At what biaxial strain in the (001) plane does the volume per atom of La3Sc2N5 (C2/m) come to 15.43 Å³, within 0.02 Å³? This is answered by calculations with MACE-MPA-0+D3(BJ), carried out in MACE. The settings covered by the runs are 0, +0.5, +1 and +1.5 %. No other settings can be checked with this data.

At 0 %, the first calculation gives 15.24 Å³.

Because stretching a crystal usually gives it more volume, a value that is too low tells us which side to search next. The next setting is +1 %, with a result of 15.44 Å³.

This is within the tolerance, and the search ends after two runs.

An interpolation between the runs puts the setting for exactly 15.43 Å³ at about +0.950 %.